At which biaxial strain in the (001) plane does the mean nearest-neighbour distance of NbW3SeS7 (Pm) reach 2.423 Å, within 0.001 Å? This is answered here by calculations with GFN1-xTB in tblite. Keep in mind that runs exist only for -2, -1, 0, +1 and +2 %, so the answer must be one of these settings.

The search starts at 0 %, and the value there is 2.417 Å. Because stretching a crystal usually moves its atoms apart, a result that is too low tells us which side to search on. The next run uses +1 % and gives 2.422 Å. The value of 2.422 Å at +1 % meets the target of 2.423 Å, so the search is complete after two runs.